## Searching over the strain along [110] under uniaxial stress for a target density in TaP (I4_1md)

The task is to find the strain along [110] under uniaxial stress at which TaP (I4_1md) has a density of 11.22 g/cm³, within 0.01 g/cm³. The calculations are carried out with r2SCAN in the unnamed plane-wave code. The set of available settings is limited to -0.8, 0, +0.8 and +1.6 %.

At 0 %, the first calculation gives 11.18 g/cm³.
Our value is too low. It is known that stretching a crystal usually lowers its density, so the search continues with -0.8 %. This gives 11.22 g/cm³.
That is within the tolerance, so the search finishes after two runs.